The task is to find, among 10 crystals of three elements, one with a maximum zone-centre phonon frequency without LO shift of 321.8 cm⁻¹ within 20.0 cm⁻¹. The maximum zone-centre phonon frequency without LO shift is calculated with PET-MAD-S 1.6+D3(BJ) in UPET, candidate by candidate. The mean atomic mass is available for all candidates:

```
candidate  structure  mean atomic mass (u)
GaAlSb2          R3m                    85
LuSc3N4        P-43m                    46
Sc4GaN5         C2/m                    32
Zn3Te2Se       I-4m2                    88
GaAlN2          R-3m                    31
Hg3SeS2         P3m1                   124
NaYF4           R-3m                    31
GaInO3        Cmc2_1                    47
AlBN2          P-4m2                    16
Zn2BrCl3        P3m1                    53
```

Earlier results for crystals of three elements show that those with a higher mean atomic mass mostly have a lower maximum zone-centre phonon frequency without LO shift. This guides the choice.

Run 1, GaInO3: 723.6 cm⁻¹. This is too high, so next is a crystal with a higher mean atomic mass: Zn3Te2Se, with 88 u. It gives 208.4 cm⁻¹. A straight line through the last two results puts the target at a mean atomic mass of about 79 u. Of the remaining candidates, GaAlSb2 comes nearest (85 u) and gives 323.5 cm⁻¹. This crystal fits the target within tolerance, so the search stops here.